The question is simple to state: what biaxial strain in the (0001) plane gives CrFe3Co2O8 (R-3m) a volume per atom of 10.47 Å³, to within 0.02 Å³? Calculations with rigid-ion Morse in LAMMPS 22 Jul 2025 provide the answer. I can only run the calculation at the following settings: -1.5, -0.75, 0, +0.75 and +1.5 %.

I start with a run at 0 % and obtain 10.36 Å³. My result is too low at this point. Since stretching a crystal usually gives it more volume, the next setting should be +1.5 %. It gives 10.55 Å³.

A straight line through the last two runs reaches the target at about +0.87 %. The nearest setting available is +0.75 %, which gives 10.46 Å³. The result is close enough to the target, so I end the search after three runs.